The goal is a crystal with a minimum direct gap of 0.54 eV. A deviation of up to 0.09 eV is accepted. There are 12 crystals that contain lead to choose from. We calculate them one by one with RPBE in GPAW. Before these calculations, the structures were relaxed with a different method, PBEsol. The known mean atomic mass of the candidates is as follows.

| candidate | mean atomic mass (u) |
|---|---|
| GePbSeS (Pmn2_1) | 98 |
| Ge2Pb4TeSe4S (Amm2) | 121 |
| Mg2Pb4TeSe4S (Amm2) | 113 |
| Nb2PbO6 (R3) | 54 |
| Zr2SnPbO6 (P4/mmm) | 60 |
| Ti2SnPb3O9 (P4/mmm) | 65 |
| PbTiO3 (P4mm) | 61 |
| SiGePbN4 (I2_12_12_1) | 52 |
| Sn2PbTe2Se (P3m1) | 130 |
| Hf2SnPb3O9 (P4/mmm) | 83 |
| ZrTiPb2O6 (R3m) | 65 |
| ZrTiPb2O6 (Pmm2) | 65 |

Among crystals that contain lead, earlier results link a higher mean atomic mass to a smaller minimum direct gap in most cases. This guides the search.

The search begins with Sn2PbTe2Se, which gives a minimum direct gap of 0.19 eV.

This lies below the target. We therefore try Ge2Pb4TeSe4S, whose mean atomic mass is lower, at 121 u. Its result is 0.60 eV.

This is the crystal that was sought.